**Target estimated Vickers hardness among crystals of space group Pm**

We search 9 crystals of space group Pm for an estimated Vickers hardness of 3.68 GPa within 0.20 GPa. The estimated Vickers hardness of each candidate is calculated separately with PET-OMat-S in UPET 0.3.1. We list the mean nearest-neighbour distance of the candidates in the table below. The values are taken from earlier calculations.

| candidate | mean nearest-neighbour distance (Å) |
|---|---|
| Ga2In2SbAs3 | 2.5672 |
| In4SbAs2P | 2.6594 |
| Al5Ga3In2Sb10 | 2.7092 |
| Si2GeSn3N8 | 1.8525 |
| In6SbAsP4 | 2.6085 |
| Al4SbAs2P | 2.4667 |
| Si3Ge8C | 2.2940 |
| Al3GaP2N2 | 2.0464 |
| Ga4SbAs2P | 2.4707 |

We rely on a trend found in earlier results for crystals of space group Pm. A larger mean nearest-neighbour distance there mostly comes with a lower estimated Vickers hardness. This trend informs which candidate to try. The first candidate is Ga2In2SbAs3, with an estimated Vickers hardness of 4.16 GPa. The value lies above the target. The next choice is In6SbAsP4, with a larger mean nearest-neighbour distance of 2.6085 Å. It gives 4.16 GPa. This result is too high, so the next candidate should have a larger mean nearest-neighbour distance. It is In4SbAs2P, with a mean nearest-neighbour distance of 2.6594 Å, and gives 3.55 GPa. This value is within the tolerance. The search ends with this crystal, after three runs.